The question is which of the 14 crystals that contain lead reaches a band gap of 1.23 eV within 0.10 eV. Each candidate gets its own calculation with r2SCAN in VASP. Earlier calculations provide the formation energy of every candidate. The table shows them.

| candidate | structure | formation energy (eV/atom) |
|---|---|---|
| Sc2ZrPbO6 | R32 | −3.104 |
| Hf2SnPbO6 | Amm2 | −2.805 |
| ZnPb3Se2S2 | P3m1 | −0.549 |
| NaHfNbPbO6 | F-43m | −2.797 |
| Pb2SeS | C2/m | −0.674 |
| Pb8TeSe6S | P2/m | −0.648 |
| Pb6Te5Se | P2/m | −0.534 |
| Li2HgPb | P6_3/mmc | −0.268 |
| LuTaPb2O6 | P4/mmm | −2.484 |
| SnPbB2O6 | R-3 | −2.181 |
| Li2PbO2 | C2/c | −1.606 |
| Si8Pb5C | R3m | 0.506 |
| SrPt2PbO6 | P-6m2 | −1.198 |
| SnPbSb2Cl2O4 | Amm2 | −1.430 |

For crystals that contain lead, earlier results link formation energy and band gap. A higher formation energy usually comes with a smaller band gap. The next candidate is chosen on this basis.

The search starts with Si8Pb5C. The result is 0.00 eV. The result lies below the target. Next is ZnPb3Se2S2, with a lower formation energy of −0.549 eV/atom. It gives 1.27 eV. This crystal meets the target of 1.23 eV. The search stops here.